We determine the share of Ge replaced by P at which the lattice parameter a of Ge2SnPb (P-4m2) reaches 4.388 Å to within 0.002 Å, using MACE-MPA-0 calculations in MACE. No settings other than 0, 6.25, 12.5 and 25 % were included in the calculations.

The search begins at 25 %, where the value is 4.359 Å. Because the first run, performed at the limiting setting, fell short of the target, the search is confined to one side, and 12.5 % is evaluated next, yielding 4.375 Å. From a linear estimate through the last two points, the target should lie at roughly 2.3 %. At 0 %, the closest available setting, we obtain 4.391 Å. As the target is enclosed by the runs at 0 % and 12.5 %, we proceed to 6.25 %, between them, and obtain 4.382 Å. No admissible setting is found: 0 % and 6.25 % are neighbouring settings whose results bracket 4.388 Å, but neither lies within the tolerance. The nearest result, 4.391 Å, is obtained with 0 %, and a straight line between the two results reaches the target at about 2.1 %.